### Target lattice parameter c of AlInGe (P6_3/mmc): determination of the required pressure

Sought is the pressure at which AlInGe (P6_3/mmc) has a lattice parameter c of 6.186 Å, within 0.030 Å. Calculations with PBEsol in VASP are used. Runs are restricted to 0, 2, 4 and 6 GPa, and no other settings can be used.

A first run is made at 2 GPa, giving 7.723 Å. It is known that pressure usually shortens the lattice parameters. With the current value too high, 4 GPa was therefore chosen next, and 6.286 Å was obtained.

Since the target has not yet been reached in this direction, 6 GPa is taken next, with the result 6.202 Å. This is within the tolerance, and the search ends.

For reference, the runs are tabulated below in the order of execution.

```
pressure (GPa)  c (Å)
2               7.723
4               6.286
6               6.202
```